Ge2PbC (R3m): biaxial strain in the (11-20) plane required for a given in-plane stress

Objective: an in-plane stress of 1.259 GPa ± 0.200 GPa for Ge2PbC (R3m), reached by adjusting the biaxial strain in the (11-20) plane. Method: PET-MAD-S 1.6, run in UPET. Calculations are restricted to the settings -1.6, -0.8, +0.8 and +1.6 %.

Starting at +1.6 %, the result is 2.266 GPa.

Status: the value is too high. It is known that more stretching needs more tensile stress. Setting -0.8 % lies on the side this indicates, and its result is -1.358 GPa.

Fitting a straight line to the last two results puts the target near +0.93 %. A run at +0.8 %, the nearest available setting, yields 1.119 GPa.

The search ends here, since the result is close enough to the target. Total: three runs.